At what share of Ru replaced by Rh does the volume per atom of Ru (fcc) come to 13.494 Å³? A result within 0.006 Å³ is accepted, and each run is made with PBEsol in VASP 6.6.1. Calculations can be carried out at the following settings only: 0, 25, 50, 75 and 100 %.

At 25 %, the calculation yields 13.380 Å³.

This is too low, and from a single run the direction of the next step cannot be known. A second run is therefore made at 0 %, giving 13.377 Å³.

As the last step led away from the target, the next run is placed on the other side, at 50 %, giving 13.403 Å³.

As the previous step was correct in direction but short of the target, the next run is made at 75 %, giving 13.447 Å³.

The target has been approached but not reached. Continuing in the same direction, 100 % is chosen, and 13.494 Å³ is obtained.

This is within the tolerance, and the search is ended.

For reference, every run is summarized below in the order of execution.

\begin{tabular}{lr}
\hline
share replaced (\%) & volume per atom (Å³) \\
\hline
25 & 13.380 \\
0 & 13.377 \\
50 & 13.403 \\
75 & 13.447 \\
100 & 13.494 \\
\hline
\end{tabular}